Matching a target lattice parameter c within a set of crystals with the rutile structure

The task is to identify, among 12 crystals with the rutile structure, a crystal whose lattice parameter c equals 2.66 Å within 0.06 Å. Calculations are performed with SCAN in VASP for one candidate at a time. The following table lists the mean atomic mass of each candidate, which is already known.

| candidate | mean atomic mass (u) |
|---|---|
| SrBr2 | 82.48 |
| SiO2 | 20.03 |
| MoS2 | 53.36 |
| MgCl2 | 31.74 |
| SnO2 | 50.24 |
| HfO2 | 70.16 |
| Ti2N | 36.58 |
| PbO2 | 79.73 |
| RuO2 | 44.36 |
| CaCl2 | 36.99 |
| PbBr2 | 122.34 |
| IrS2 | 85.45 |

Since earlier results for crystals with the rutile structure show a larger lattice parameter c mostly accompanying a higher mean atomic mass, this relation serves as a guide in the search. As the first candidate we take Ti2N. Its lattice parameter c comes out at 3.02 Å. To bring the value down toward the target, a crystal with a lower mean atomic mass is chosen next: SiO2, at 20.03 u, which gives 2.67 Å. That agrees with the target of 2.66 Å closely enough, so this is the crystal in question, and the search stops.